I look for the share of In replaced by Al at which the lattice parameter b of YSc4In3N8 (Pm) comes to 3.162 Å, within 0.008 Å, using SevenNet-l3i5 in SevenNet 0.13.0. The available settings are 0, 33.3, 66.7 and 100 %, and I have no runs between them.

Starting at 0 %, I get 3.289 Å. At the extreme setting used first, the computed value is too high. The remaining settings lie on a single side, and 66.7 % is taken next. It gives 3.164 Å. With 3.164 Å at 66.7 %, the search ends after two runs.